One candidate at a time, SevenNet-l3i5+D3(BJ) calculations in SevenNet give the transverse speed of sound of 11 crystals of three elements, until one reaches 0.8 km/s within 0.2 km/s. Earlier calculations give the mean nearest-neighbour distance of each candidate:

| candidate | structure | mean nearest-neighbour distance (Å) |
|---|---|---|
| Al5GaN6 | R3 | 1.89 |
| La5AlO9 | R3 | 2.17 |
| La5ScO9 | R3 | 2.27 |
| ZrHfO4 | P2_1/c | 2.09 |
| Na3ZrF8 | Cmcm | 2.08 |
| Y3AlO6 | R3 | 2.04 |
| NbRhPb | half-Heusler | 2.70 |
| Na2GeO2 | P2_12_12_1 | 2.04 |
| Sc4AlN5 | I4/mmm | 2.12 |
| CdSnO3 | R32 | 2.13 |
| Zr4HfO10 | I4/mmm | 2.21 |

The choice of candidate follows a pattern seen earlier for crystals of three elements. Where the mean nearest-neighbour distance is larger, the transverse speed of sound is mostly lower.

First comes Zr4HfO10, whose transverse speed of sound is 3.7 km/s. The last value is too high. A larger mean nearest-neighbour distance points to NbRhPb, at 2.70 Å, which gives 0.9 km/s. That settles the search: this crystal is the one wanted.